Our target is a shortest interatomic distance of 1.866 Å for AlN (wurtzite), within 0.003 Å, and the setting to vary is the biaxial strain in the plane normal to [001]. Each run is a PBE calculation in the unnamed code. Any answer has to come from a short list, since runs are available at -2.97, -0.22, 0, +0.66 and +2.36 % and nowhere in between.

Starting at +0.66 %, we obtain 1.910 Å. So far the value is too high. Since stretching a crystal usually moves its atoms apart, the next setting to try is -0.22 %, which gives 1.900 Å. A straight line through the last two runs reaches the target at about -3.21 %. The nearest available setting is -2.97 %, which gives 1.868 Å. Close enough to the target of 1.866 Å, that result ends the search.

The full sequence of calculations, as described above, is set out in the table below.

| strain (%) | shortest distance (Å) |
|---|---|
| 0.66 | 1.910 |
| -0.22 | 1.900 |
| -2.97 | 1.868 |